# Selection among point defects in crystals that contain nitrogen by substitution energy

Target: substitution energy = 1.13 eV ± 0.20 eV. Candidates: 11 point defects in crystals that contain nitrogen. Method: r2SCAN in the unnamed code, one candidate per run.

The table lists the change in volume per atom of each candidate as obtained in earlier calculations.

| candidate | crystal structure | defect | change in volume (%) |
|---|---|---|---|
| Al2In2PN3 | Cm | O-doped, cell of 32 atoms | 1.115 |
| GaN | wurtzite | Be-doped, cell of 36 atoms | -1.797 |
| ZrN | rock salt | Mo-doped, cell of 32 atoms | -1.027 |
| Ge3N4 | P6_3/m | Te-doped, cell of 28 atoms | 1.478 |
| Hf2CN | C2/m | B-doped, cell of 32 atoms | 0.704 |
| YNbN2 | P6_3/mmc | Ta-doped, cell of 32 atoms | -0.106 |
| Ta2Nb3N5 | P-6m2 | Mo-doped, cell of 40 atoms | -0.372 |
| Y2C3N6 | C2/m | Se-doped, cell of 33 atoms | 5.143 |
| ZnGaNO | Pca2_1 | As-doped, cell of 32 atoms | 4.652 |
| Si2N2O | Cmc2_1 | Au-doped, cell of 40 atoms | 1.369 |
| ZnAlNO | Pca2_1 | As-doped, cell of 32 atoms | 5.161 |

In earlier results for point defects in crystals that contain nitrogen, the substitution energy mostly rises with the change in volume per atom: a larger change in volume per atom goes with a higher substitution energy. The candidates are chosen accordingly.

Calculation begins with Au-doped Si2N2O, which gives 10.54 eV. The result exceeds the target. The next candidate has a smaller change in volume per atom: Mo-doped ZrN (-1.027 %), giving 3.33 eV. From a straight line through the two latest results, the change in volume per atom sought is about -1.758 %, so Be-doped GaN, whose change in volume per atom of -1.797 % is nearest among those remaining, is calculated next. It gives 1.21 eV. This crystal is the one sought, and the search ends after three runs.